**Screening crystals of space group Imm2 that contain nitrogen for bulk modulus**

Which of 12 crystals of space group Imm2 that contain nitrogen has a bulk modulus of 180.38 GPa, to within 8.00 GPa? The bulk modulus is obtained candidate by candidate from PET-OMat-S calculations in UPET 0.3.1. Each candidate's formation energy has been determined in earlier calculations. The values are as follows.

```
candidate	formation energy (eV/atom)
Ti3WCN	-0.8269
ZrHfTiN3	-1.7776
ZrHf2TiVN5	-1.6175
Ga5AsP3N	-0.2900
Al2InAsN2	-0.6489
TaCrN2	-0.8664
Nb3CrN4	-0.9200
In5AsP3N	-0.0966
Ga2InSbN2	-0.0640
Ga7As2P3N2	-0.2352
Bi3N5	1.2686
Al5AsP3N	-0.5971
```

Earlier calculations on crystals of space group Imm2 that contain nitrogen indicate that formation energy and bulk modulus mostly move in opposite directions: a higher formation energy usually accompanies a lower bulk modulus. The candidates are chosen accordingly.

1. Calculated first, Bi3N5 has a bulk modulus of 92.70 GPa.
2. The value lies below the target. The search therefore moves to Ga2InSbN2, with a lower formation energy of −0.0640 eV/atom, and obtains 76.98 GPa.
3. Against the expected trend, Ga2InSbN2 gives a result further from the target. The formation energy is evidently not the only factor, and the search goes on. A result below the target calls for a crystal with a lower formation energy. The next candidate, TaCrN2 (−0.8664 eV/atom), gives 352.84 GPa.
4. A linear estimate from the last two results puts the target near a formation energy of −0.3648 eV/atom. The nearest remaining candidate is Ga5AsP3N, at −0.2900 eV/atom, which yields 81.96 GPa.
5. By a linear estimate, the target corresponds to a formation energy of about −0.4994 eV/atom. Al5AsP3N, whose formation energy of −0.5971 eV/atom is nearest among the remaining candidates, yields 89.88 GPa.
6. As the result falls short of the target, the next candidate has a lower formation energy. This is Ti3WCN, at −0.8269 eV/atom, which gives 185.78 GPa.

With its result inside the tolerance, this crystal is the one sought, and no further candidates are examined.